The aim is to find the pressure at which the lattice parameter c of Ga2GeTe4 (R-3m) reaches 39.440 Å, to within 0.100 Å. Calculations with LDA in CP2K 2026.2 are used for this. No settings other than 0, 1.5, 3 and 4.5 GPa are available for calculation.

At 0 GPa, the first result is 40.978 Å.

Current value: too high. As pressure usually shortens the lattice parameters, the search turns to 3 GPa, which returns 39.463 Å. The search ends at 3 GPa: 39.463 Å, within tolerance, after two runs.